# Finding the right biaxial strain in the (100) plane for a chosen volume per atom in Si2GeO6 (C222)

At which biaxial strain in the (100) plane does the volume per atom of Si2GeO6 (C222) reach 15.076 Å³, to within 0.040 Å³? Calculations with PBEsol in VASP 6.6.1 can answer that. The search is confined to -3, -1.5, 0, +1.5 and +3 %, as these are the only settings at which runs can be made.

The first run, at +1.5 %, gives 14.879 Å³. It is well established that stretching a crystal usually gives it more volume. Given that the current value is too low, +3 % is the natural next choice, and it yields 15.095 Å³. This lands close enough to the target of 15.076 Å³, and the search stops there. Interpolated between the calculated points, the setting for exactly 15.076 Å³ comes to about +2.87 %.